The task is to find the biaxial strain in the (0001) plane that brings the density of LaYAl2O6 (R32) to 5.91 g/cm³ within 0.02 g/cm³. To this end, calculations were performed with PBE in CP2K 2026.2. Only the settings -2.4, -1.2, 0, +1.2 and +2.4 % are open to calculation in the present work.

The initial run was made at 0 % and produced 5.80 g/cm³.

Because stretching a crystal usually lowers its density, a value that is too low indicates which side of the range to pursue. The run at −1.2 % was chosen on that basis and yields 5.91 g/cm³. The result is within the tolerance, so no further runs are required.